Search over biaxial strain in the (100) plane for a target strain normal to the plane in SiO2 (rutile)

Below, the biaxial strain in the (100) plane is varied for SiO2 (rutile) until its strain normal to the plane lies within 0.1 % of −0.7 %. The calculations were done in VASP with PBEsol. Keep in mind that runs exist for -1.6, -0.8, +0.8 and +1.6 % only.

We start at +1.6 %, which gives −1.4 %. We know that a crystal that is stretched in a plane usually gets thinner across it. With the value too low, the next run uses −0.8 % and gives 0.8 %.

A straight line through the last two runs reaches the target at about +0.84 %. The nearest setting available is +0.8 %, which gives −0.7 %. This meets the target within the tolerance. In total the search took three runs.